Finding the wanted Drude plasma energy among crystals of two elements

I search 9 crystals of two elements for a Drude plasma energy of 6.9 eV, within 0.2 eV. Each candidate gets its own r2SCAN calculation in the unnamed plane-wave code. From earlier calculations, the candidates have the following values of Fermi velocity.

```
candidate             mean Fermi velocity (×10⁵ m/s)
TaNi2 (I4/mmm)                                   4.5
TiMo (Cmmm)                                      4.6
Zn2Au (antifluorite)                            11.8
PdPt3 (I4/mmm)                                   3.2
Al2Pt (antifluorite)                            10.4
NbB2 (P6/mmm)                                    8.5
In2Ir (P4/mmm)                                   8.6
TiCd (P4/nmm)                                    3.7
NiCu (R-3m)                                      3.7
```

Earlier results for crystals of two elements show that those with a higher Fermi velocity mostly have a higher Drude plasma energy, and I use that to guide the choice.

For Zn2Au, the first candidate, the Drude plasma energy comes out at 8.8 eV.

Too high, so I move to a lower Fermi velocity. NbB2 has 8.5 ×10⁵ m/s and comes out at 8.6 eV.

That is too high, so I take a crystal with a lower Fermi velocity next: TiMo, whose Fermi velocity is 4.6 ×10⁵ m/s. It gives 7.0 eV.

That is within the tolerance, so this is the crystal the search was for.